### Setting the minimum direct gap of Zn2GeSnO6 (R3) by biaxial strain in the (0001) plane

This memo records a search for the biaxial strain in the (0001) plane at which Zn2GeSnO6 (R3) has a minimum direct gap of 1.908 eV, within 0.010 eV, using r2SCAN in the unnamed code. Only the settings 0, +1, +2 and +3 % can be run.

Run 1 at 0 %: 2.188 eV. First run at an extreme setting: value too high. Remaining settings are all on one side. Next run: +1 %, result 2.111 eV. Drawing a straight line through the last two points puts the target near +3.6 %. The run at +3 %, the closest available setting, gives 1.909 eV. The target of 1.908 eV is met within tolerance, and the search stops here.